The task is to find, among 13 crystals of space group R-3m, a crystal with a transverse speed of sound of 2.4 km/s within 0.1 km/s. We use SevenNet-l3i5 in SevenNet 0.13.0 and treat the candidates one by one. For every candidate the mean atomic mass is already known. The table gives it.

```
candidate   mean atomic mass (u)
ZrGe5N8                     40.5
Y4Zr3HfO14                  46.9
BaPt4O8                     80.4
Sn2SeS3                     68.8
NbV2B6                      28.8
LaTaTe2O2                  101.2
Ta2BP                      100.9
SrSnF4                      47.1
CdSnAs2                     95.2
InCu2N                      64.0
Mg2Ga3InO8                  35.8
Mg3ZnSi4N8                  22.7
VMnN2                       33.5
```

The choice of the next candidate follows a trend seen in earlier results for crystals of space group R-3m: a higher mean atomic mass mostly comes with a lower transverse speed of sound.

We take ZrGe5N8 first and obtain a transverse speed of sound of 4.3 km/s. This result is too high, so we turn to a crystal with a higher mean atomic mass: BaPt4O8, whose mean atomic mass is 80.4 u. It gives 2.0 km/s. The last two results, joined by a straight line, point to a mean atomic mass of about 73.5 u. Of the candidates left, Sn2SeS3 (68.8 u) comes closest, and its calculation returns 2.0 km/s. We are below the target and move to SrSnF4, whose mean atomic mass of 47.1 u is lower. This gives 2.4 km/s. This crystal matches the target 2.4 km/s and ends the search after four runs.